The question is which biaxial strain in the (001) plane brings the density of Al3InO6 (Cm) to 4.595 g/cm³, within 0.006 g/cm³. Calculations with PBE+D3(BJ) in SIESTA answer it. Runs are possible only at -1, -0.5, 0, +0.5 and +1 %.

The search starts at 0 %. The result is 4.532 g/cm³.

So far the result is too low. Since stretching a crystal usually lowers its density, the next setting is −0.5 %. It gave 4.565 g/cm³.

A straight line through the last two runs reaches the target near −0.95 %. The nearest available setting is −1 %. It gives 4.597 g/cm³.

The result lies within the tolerance. No further runs are needed.